# Which strain along [001] under uniaxial stress yields the wanted transverse strain in LuAuSn (half-Heusler)

At what strain along [001] under uniaxial stress does the transverse strain of LuAuSn (half-Heusler) reach −0.223 %, within 0.050 %? Calculations with PBE in VASP 6.6.1 answer this. The available settings are -1.6, -0.8, +0.8 and +1.6 %. No others can be computed.

At −0.8 %, the result is 0.262 %. The result is too high, and a crystal that is stretched in one direction usually shrinks across it. So +0.8 % is the next setting. It yields −0.256 %.

This is within the tolerance. The search ends. Between the runs, interpolation gives about +0.698 % for exactly −0.223 %.